The strain along [001] under uniaxial stress at which Cd2SeS (P4/mmm) attains a given maximum zone-centre phonon frequency without LO shift

To determine the strain along [001] under uniaxial stress at which Cd2SeS (P4/mmm) attains a maximum zone-centre phonon frequency without LO shift of 192.1 cm⁻¹, within 2.0 cm⁻¹, a series of PBEsol calculations was carried out in the unnamed code. Only the settings -1.6, -0.8, 0, +0.8 and +1.6 % can be examined, as the runs are restricted to these values.

The search begins at 0 %, where the value is 200.9 cm⁻¹. To learn how the value responds, a second run at −0.8 % follows the first, too high, result. It gives 209.1 cm⁻¹. According to a linear estimate from the last two runs, the target lies near +0.86 %. At +0.8 %, the nearest setting available, the calculation yields 192.6 cm⁻¹. This is close enough to the target of 192.1 cm⁻¹, and the search ended after three runs.

The complete series of runs, in the order in which it was carried out, is given in the following table.

```json
[
  {"strain (%)": 0, "max. phonon at Γ, no LO shift (cm⁻¹)": 200.9},
  {"strain (%)": -0.8, "max. phonon at Γ, no LO shift (cm⁻¹)": 209.1},
  {"strain (%)": 0.8, "max. phonon at Γ, no LO shift (cm⁻¹)": 192.6}
]
```